The aim is to find the pressure at which the lattice parameter c of La4SeS3O4 (Cm) reaches 5.8771 Å, to within 0.0050 Å. The lattice parameter c is calculated with r2SCAN in VASP 6.6.1. Calculations are available only at the following settings: 0, 2, 4 and 6 GPa.

The first setting tried is 0 GPa, and the value there is 5.9755 Å. As the result to date is too high, and because pressure usually shortens the lattice parameters, the search moves to 4 GPa. This gives 5.9068 Å.

A linear estimate based on the last two runs gives about 5.7 GPa. Taking the nearest available setting, 6 GPa, the result is 5.8775 Å. This is within the tolerance, and the search ends after three runs.